The aim is to find, among 12 germanium-doped crystals that contain oxygen, a crystal whose gap between filled and empty levels comes to 3.368 eV within 0.100 eV. The gap between filled and empty levels of one candidate at a time is calculated with PBE in VASP.

The table below shows the distance to the site's neighbours of every candidate, as known from earlier calculations.

| candidate | crystal structure | defect | mean distance to neighbours (Å) |
|---|---|---|---|
| TiO2 | Fd-3m | Ge-doped, cell of 24 atoms | 1.7544 |
| Si3SnO8 | Immm | Ge-doped, cell of 48 atoms | 1.9140 |
| LuBO3 | R-3c | Ge-doped, cell of 30 atoms | 1.8054 |
| MgSiO3 | Imm2 | Ge-doped, cell of 30 atoms | 1.9028 |
| AlGaO3 | R3 | Ge-doped, cell of 40 atoms | 2.0910 |
| TaNO | P2_1/c | Ge-doped, cell of 24 atoms | 2.3359 |
| ZrCdB2O6 | R-3 | Ge-doped, cell of 40 atoms | 1.8099 |
| AlBi3O6 | R3 | Ge-doped, cell of 30 atoms | 2.3328 |
| Sc2AlGaO6 | R3 | Ge-doped, cell of 40 atoms | 2.0991 |
| LaYAl2O6 | Imm2 | Ge-doped, cell of 40 atoms | 1.9195 |
| MgGa2O4 | spinel | Ge-doped, cell of 28 atoms | 2.0392 |
| CaSiSnO5 | C2/c | Ge-doped, cell of 32 atoms | 1.9450 |

For germanium-doped crystals that contain oxygen, earlier results show that the distance to the site's neighbours and the gap between filled and empty levels mostly move in opposite directions, with a larger distance to the site's neighbours usually meaning a smaller gap between filled and empty levels. This pattern guided which candidates were tried.

1. A first calculation, for Ge-doped LaYAl2O6, returns 0.000 eV.
2. Being below the target, this calls for a smaller distance to the site's neighbours. The next candidate is therefore Ge-doped LuBO3, whose distance to the site's neighbours of 1.8054 Å leads to 0.468 eV.
3. To bring the value up, the search turns to Ge-doped TiO2, which has a smaller distance to the site's neighbours of 1.7544 Å. Its result is 3.368 eV.

That result matches the target of 3.368 eV, so this crystal is the one that was sought.